This search looks for the pressure that brings the mean nearest-neighbour distance of Ni3PdGe4 (Pm) to 2.358 Å, to within 0.003 Å, using PET-OMat-S calculations in UPET. The workflow accepts 0, 5, 10 and 15 GPa as settings and no others.

The initial run is made at 0 GPa and gives 2.400 Å. The current value is too high. Since pressure usually brings the atoms closer together, the next run uses 10 GPa, which gives 2.358 Å. This is within the tolerance of the target, and the search ends after two runs.